I tried to determine the pressure at which CuBiAsCl (R3m) reaches a minimum direct gap of 0.761 eV, allowing a deviation of 0.020 eV. All runs were done with PBE+D3(BJ) in GPAW. My calculations are limited to the settings 0, 1, 2, 3 and 4 GPa.

I began with a run at 0 GPa, which gave 0.684 eV. I began with the extreme setting, but the value it gave was too low. All remaining settings lay on one side of it. With 1 GPa I obtained 0.765 eV. Since this lies within the tolerance, I took it as the final result and stopped. From an interpolation between the runs, 0.761 eV itself would be reached at about 0.95 GPa.